Finding the strain along [100] under uniaxial stress at which BaMgTe2O7 (Ama2) reaches a given transverse strain

Exercise: at which strain along [100] under uniaxial stress does the transverse strain of BaMgTe2O7 (Ama2) reach -0.65 %, within 0.09 %? We answer this with PET-OMat-S calculations in UPET 0.3.1. Consider only -3, -1.5, +1.5 and +3 %, since runs at any other setting are not possible here.

At -1.5 %, the calculation yields 0.47 %. With the value too high, the next setting is chosen on the side indicated by the fact that a crystal that is stretched in one direction usually shrinks across it. This is +3 %, and the result is -0.89 %.

The results at -1.5 % and +3 % bracket the target. A run at +1.5 % follows and gives -0.45 %. The search ends without a setting that meets the target -0.65 %. The results for the neighbouring settings +1.5 % and +3 % bracket it, yet both lie outside the tolerance. Setting +1.5 % comes closest, with -0.45 %. By linear interpolation, the target would be reached at about +2.2 %.